A value of the biaxial strain in the (001) plane is sought for which Pt2Mo (Immm) has a Fermi velocity of 4.81 ×10⁵ m/s, within 0.02 ×10⁵ m/s. The Fermi velocity is calculated with PBE using VASP 6.6.1. Only the settings -1.2, 0, +1.2 and +2.4 % can be used for runs.

Starting at 0 %, the calculation yields 5.05 ×10⁵ m/s.

As the result is too high and a single run does not indicate the direction, a second calculation is performed at +2.4 %, yielding 4.82 ×10⁵ m/s.

The target of 4.81 ×10⁵ m/s is thus reached within the tolerance, and the search ends here.